# Selecting one of the crystals that contain beryllium by its minimum direct gap

To find a minimum direct gap of 9.70 eV, within 0.20 eV, among 13 crystals that contain beryllium, I ran r2SCAN calculations in VASP for one candidate after another.

For guidance, the table gives the known mean atomic mass of every candidate.

```
candidate   structure  mean atomic mass (u)
NaBeBi       P6_3/mmc                    80
CaBe3O4         I-42m                    16
Zn2BeTeSe2       P3m1                    71
Be4Se3S5           P1                    36
BeO         rock salt                    13
BeCd5Se3S3       P3m1                    75
BeTe         wurtzite                    68
KBe2BBr2O3        R32                    31
BeAg2SnSe4      I-42m                    82
Be2Cd3Se4S      I-4m2                    70
BeAl2C2         P-3m1                    17
BeCd3SeS3         R3m                    65
Na2Be2O3       P2_1/c                    16
```

For crystals that contain beryllium, previous results indicate that the mean atomic mass and the minimum direct gap tend to move in opposite directions: where the mean atomic mass is higher, the minimum direct gap is mostly smaller. This informs the order of candidates. The first candidate is KBe2BBr2O3, with a calculated minimum direct gap of 5.51 eV. That is too low, so the next candidate should have a lower mean atomic mass: BeO, at 13 u. It gave 9.62 eV. This crystal is therefore the one that was sought.